ZrHfTiSiO8 (P2): biaxial strain in the (100) plane required for a target mean nearest-neighbour distance

Aim: find the biaxial strain in the (100) plane at which ZrHfTiSiO8 (P2) has a mean nearest-neighbour distance of 1.893 Å, within 0.001 Å. Calculations with PBEsol in GPAW. Runs can be set up at -2, -1, 0, +1 and +2 %. Intermediate settings are not possible.

Starting at 0 %, the result is 1.883 Å. Current value: too low. Since stretching a crystal usually moves its atoms apart, the next setting is +1 %. Result: 1.887 Å. A straight line through the last two runs reaches the target at about +2.5 %. Nearest available setting +2 %: 1.892 Å. That meets the target 1.893 Å within tolerance. Search stopped after three runs.

Runs, in chronological order:

```
strain (%)  mean nearest-neighbour distance (Å)
0                                         1.883
1                                         1.887
2                                         1.892
```